SiSn6C5 (Cm): finding the pressure that gives a wanted lattice parameter a

We looked for the pressure at which the lattice parameter a of SiSn6C5 (Cm) comes to 13.817 Å, allowing a tolerance of 0.050 Å. Each run used r2SCAN in the unnamed plane-wave code. Calculations are available only at the following settings: 0, 2, 4 and 6 GPa.

The first run, at 0 GPa, gives 14.481 Å.

The value so far is too high. Since pressure usually shortens the lattice parameters, the next setting to try is 4 GPa, which gives 13.654 Å.

The target lies between the results at 0 GPa and 4 GPa, so the next run is at 2 GPa, between the two. It gives 13.798 Å.

This is within the tolerance of the target, so the search stops here after three runs.